## Adjusting the biaxial strain in the (111) plane to obtain the required mean nearest-neighbour distance in AlCo (P2_13)

The question addressed here is which biaxial strain in the (111) plane gives AlCo (P2_13) a mean nearest-neighbour distance of 2.3700 Å, to within 0.0020 Å. Runs are carried out with PBEsol in VASP. Runs may be carried out at 0, +1.2, +2.4 and +3.6 %, and at no other settings.

Run one is made at 0 % and gives 2.3603 Å.

The value so far is too low. Since stretching a crystal usually moves its atoms apart, the next setting lies on the side this indicates, and +1.2 % gives 2.3708 Å.

The result is within tolerance, which concludes the search.